The question was which of 12 crystals that contain sulfur had a maximum atomic spin moment of 2.864 μB, within 0.070 μB. The maximum atomic spin moment was calculated with WC in SIESTA 5.4.2, one candidate at a time. The crystal structures had been relaxed beforehand with PBEsol. For each candidate, the density of states near the Fermi level was available from previous calculations, as the table shows.

```
candidate,structure,DOS within 0.2 eV of the Fermi level (states/eV per atom)
Sr2MnS4,I4/mmm,0.4
FeHS2,Cmcm,0.6
Sr2RuS2O2,I4/mmm,0.5
BaCoSO,Cmcm,0.6
Cr2NiS4,C2/m,0.5
Ba2VGeS6,P-3m1,0.4
Mn2NiS4,C2/m,0.7
HfVS4,Cmmm,0.6
ZnCoPb2S4,P4/mmm,0.6
Ba2VCrS6,P-3m1,0.4
MnS,wurtzite,0.4
La2VCoS6,P4/mmm,0.7
```

The selection was guided by earlier results for crystals that contain sulfur, in which the maximum atomic spin moment was mostly smaller where the density of states near the Fermi level was higher.

For Cr2NiS4, the first candidate, the maximum atomic spin moment was 2.372 μB. The result fell short of the target, and a candidate with a lower density of states near the Fermi level was chosen, Sr2MnS4 at 0.4 states/eV per atom. This gave 2.892 μB. It was thus the crystal that had been looked for, with a result matching the target of 2.864 μB.